Using PBE in Quantum ESPRESSO, we vary the shear strain between [010] and [100] for Al6GaAs6P (Imm2) until its band gap comes to 1.346 eV, within 0.010 eV. We can run the calculations at 0, +1.5, +3 and +4.5 %, and at no other settings.

We start at 0 % and obtain 1.406 eV. Starting from an extreme setting gave a value that is too high. That leaves settings on one side only, and the next run, with +3 %, gives 1.312 eV. A straight line through the two latest results hits the target at about +1.9 %. The closest setting is +1.5 %, with a result of 1.371 eV. Between +1.5 % and +3 % the result crosses the target of 1.346 eV, yet neither setting is close enough. The best we can offer is +1.5 %, which gives 1.371 eV. Interpolating linearly between the two gives an estimate of about +2.1 %.